Calculations with mBJ in VASP, one candidate at a time, look for an effective hole mass of 0.546 mₑ within 0.090 mₑ among 12 crystals of two elements. Prior structure relaxation: PBEsol.

The band gap of the candidates, from earlier calculations:

| candidate | structure | band gap (eV) |
|---|---|---|
| InP | wurtzite | 1.7 |
| IrF3 | R-3c | 2.5 |
| BAs | wurtzite | 1.7 |
| Rb2S | Pnma | 4.3 |
| MgSe | zinc blende | 4.0 |
| BN | wurtzite | 6.7 |
| Li3Sb | P6_3/mmc | 1.0 |
| TiO2 | I4_1/amd | 3.2 |
| LiI | rock salt | 5.4 |
| RbH | rock salt | 5.5 |
| SiC | zinc blende | 2.3 |
| ZnSe | wurtzite | 2.9 |

For crystals of two elements, earlier results link a larger band gap mostly to a larger effective hole mass. The choice of candidates follows this.

TiO2 first. Its effective hole mass comes out as 1.886 mₑ. The value is above the target, so the next candidate has a smaller band gap. This is Li3Sb (1.0 eV), which gives 0.516 mₑ. Close enough to 0.546 mₑ, so this is the crystal sought.